A target longitudinal speed of sound among crystals of three elements

This part of the data set looks for a crystal among 12 crystals of three elements whose longitudinal speed of sound is 5.12 km/s, to within 0.20 km/s. Candidates are calculated one after the other with PET-OMAD-S+D3(BJ) in UPET 0.3.1. The following table lists the candidates together with their volume per atom, which earlier calculations had already provided.

```
candidate,structure,volume per atom (Å³)
Ga7Sb2As5,R3m,23.501
GaInSb2,F-43m,30.401
In5BiSb4,R3m,33.982
ScInN2,I4_1/amd,11.606
Al2AsP,P-4m2,21.061
GaInAs2,Pmn2_1,24.555
ZnCd3Se4,Pc,25.735
Cu4Br3Cl,P-43m,20.191
Ga4InSb5,I-4m2,28.615
ScGaN2,R-3m,10.051
AlIn3P4,P-4m2,23.397
LaOF,half-Heusler,15.791
```

For crystals of three elements, earlier results show that the volume per atom and the longitudinal speed of sound mostly move in opposite directions, with a larger volume per atom usually meaning a lower longitudinal speed of sound. This pattern guided which candidates were tried.

For LaOF, the first crystal tried, the result is 8.42 km/s.

That result is too high, so the next candidate is a crystal with a larger volume per atom: Ga4InSb5, whose volume per atom is 28.615 Å³. It gives 3.79 km/s.

From a straight line through the previous two points, the target should correspond to a volume per atom of about 24.931 Å³. The candidate nearest to this is GaInAs2, with 24.555 Å³, which gives 4.24 km/s.

The result is too low. A crystal with a smaller volume per atom is chosen next, namely Al2AsP, with 21.061 Å³, and the calculation gives 6.44 km/s.

Drawing a straight line through the two most recent results places the target near a volume per atom of 23.157 Å³. The nearest remaining candidate is AlIn3P4 (23.397 Å³), which yields 5.16 km/s.

With this the search ended, since this crystal meets the target of 5.12 km/s, after five runs in total.